# Locating the wanted band gap among crystals that contain niobium

Which of 11 crystals that contain niobium has a band gap of 4.845 eV, within 0.200 eV? Candidates are calculated one at a time with HSEsol in VASP. All calculations use structures relaxed earlier with PBE.

The following table gives the mean atomic mass of every candidate, known in advance.

```
candidate,structure,mean atomic mass (u)
ScNb2AlPb4O12,Amm2,64
NaNbO3,R-3,33
NbN,I4_1md,53
Li2TaNbO6,R3,38
TaNb2VO10,Pm,41
LiNbO3,R3c,30
Ba2YNbO6,Fm-3m,55
TaNb5N6,Pmm2,61
NbWO4,P-42_1m,57
ScNbPb2O6,Pmm2,65
Nb4AsP3,P1,67
```

For crystals that contain niobium, the band gap is mostly smaller where the mean atomic mass is higher, according to earlier results. The next candidate is chosen on this basis.

ScNb2AlPb4O12 comes first and gives 3.398 eV.

This is too low, so the next candidate has a lower mean atomic mass: Ba2YNbO6, with 55 u. It gives 4.341 eV.

Linear estimate: mean atomic mass of about 50 u. Nearest remaining candidate: NbN (53 u), giving 0.855 eV.

The step to NbN led away from the target, which shows that mean atomic mass is only a rough guide. The search proceeds. Next, with a lower mean atomic mass: LiNbO3 (30 u), giving 4.930 eV.

This is the crystal being looked for. The search ends after four runs.